Using VASP with r2SCAN, candidates from 9 crystals that contain cadmium are calculated one by one until one has an effective electron mass of 0.160 mₑ within 0.008 mₑ. From earlier calculations, each candidate has a known band gap:

| candidate | structure | band gap (eV) |
|---|---|---|
| CdPbSe2 | P6_3mc | 1.42 |
| Cd2SiGeAs4 | I-4 | 0.56 |
| MgCd5S6 | P31m | 1.97 |
| Cd6Te4SeS | C222 | 1.00 |
| Mg2ZnCd2HgTe6 | C2 | 1.36 |
| MgCd4HgS6 | Cm | 1.50 |
| Zn2CdHgS4 | Cm | 1.29 |
| CdCoC2O6 | R-3 | 1.55 |
| CdGe2SnO7 | C2 | 2.56 |

For crystals that contain cadmium, a larger band gap has mostly gone with a larger effective electron mass in earlier results. The choice is guided by that.

The first candidate is Zn2CdHgS4, and its effective electron mass comes out as 0.146 mₑ.

Since the result falls short of the target, Mg2ZnCd2HgTe6 follows, with a larger band gap of 1.36 eV, and yields 0.122 mₑ.

This time the rule fails: Mg2ZnCd2HgTe6 moves away from the target, so more than band gap is at play. The search proceeds. With the value too low, MgCd4HgS6 is tried next for its larger band gap of 1.50 eV. Result: 0.164 mₑ.

That matches the target of 0.160 mₑ, so this is the crystal the search was looking for. Total: three runs.